Adjusting the density of NbSiC2 (P3m1) by biaxial strain in the (0001) plane

For NbSiC2 (P3m1), the task is to locate the biaxial strain in the (0001) plane that gives a density of 4.84 g/cm³, with a tolerance of 0.01 g/cm³. The runs are done with PET-MAD-S 1.6 in UPET. It is worth keeping in mind that the runs are limited to a fixed set of settings, namely -1, 0, +1 and +2 %.

A first calculation at 0 % yields 4.90 g/cm³. As stretching a crystal usually lowers its density, and the present value is too high, the search moves towards +1 %. With this setting we obtain 4.84 g/cm³. Since this lies within the tolerance, no further runs are needed. In total the search took two runs.